# Exercise: finding a wanted maximum zone-centre phonon frequency without LO shift among crystals that contain aluminium

Problem: which of 10 crystals that contain aluminium has a maximum zone-centre phonon frequency without LO shift of 336.7 cm⁻¹, within 20.0 cm⁻¹? We calculate the maximum zone-centre phonon frequency without LO shift one candidate at a time, with MACE-MPA-0 in MACE.

Each candidate's mean atomic mass is given below. These values are known before the search begins.

| candidate | structure | mean atomic mass (u) |
|---|---|---|
| Al3Ga2InN6 | Pm | 34.94 |
| La3AlN | Pm-3m | 91.54 |
| Al5SbAs4 | I-4m2 | 55.64 |
| AlBAs2 | R3m | 46.91 |
| Ti2Al6Co2NiCu | Pmm2 | 41.48 |
| MgAlInO4 | Imma | 32.87 |
| AlInO3 | I4/mcm | 37.96 |
| LaYAl2O6 | P-3m1 | 37.78 |
| YAlGaN3 | Cm | 37.94 |
| Al2Ni7Pb2 | P-6m2 | 79.93 |

Among crystals that contain aluminium, a higher mean atomic mass mostly goes with a lower maximum zone-centre phonon frequency without LO shift. This is known from earlier results. It helps us choose the next candidate.

We start with La3AlN. The calculation gives 206.5 cm⁻¹. The result falls short of the target. The next candidate should have a lower mean atomic mass. We take Al2Ni7Pb2, whose mean atomic mass is 79.93 u, and obtain 308.2 cm⁻¹. That value is too low. A lower mean atomic mass should help, so we try AlBAs2 (46.91 u). The result is 412.1 cm⁻¹. The result exceeds the target. The next candidate should have a higher mean atomic mass. We take Al5SbAs4, whose mean atomic mass is 55.64 u, and obtain 344.0 cm⁻¹. The result agrees with the target 336.7 cm⁻¹ within the tolerance. The search ends with this crystal after four runs.